The aim is to determine the strain along [0001] under uniaxial stress at which the mean nearest-neighbour distance of GeC (P6_3mc) reaches 1.9717 Å to within 0.0020 Å. The question is addressed through calculations with MACE-MPA-0 in MACE. Runs were possible at -4.5, -3, -1.5 and 0 % only, and the discussion below is confined to these settings.

As a starting point, the calculation at 0 % gives 2.0023 Å.

At −1.5 %, the calculation gives 1.9897 Å. This setting was selected because the preceding value was too high and because stretching a crystal usually moves its atoms apart.

A linear estimate based on the last two runs places the target near −3.6 %. The closest setting that can be used is −3 %, and there the result is 1.9726 Å.

This lies within the tolerance, and the search therefore ends after three runs.